Target: a mean nearest-neighbour distance of 2.539 Å, within 0.002 Å, for Al4CuRu (P4/mmm). Setting varied: biaxial strain in the (001) plane. Method: MACE-MPA-0 in MACE. No setting other than -1, 0, +1 and +2 % can be run.

A first calculation at −1 % returns 2.511 Å. So far the result is too low. Because stretching a crystal usually moves its atoms apart, the search moves to +1 %. The result there is 2.540 Å.

The value falls within the tolerance, and no further runs are needed. An interpolation between runs puts the setting for exactly 2.539 Å near +0.93 %.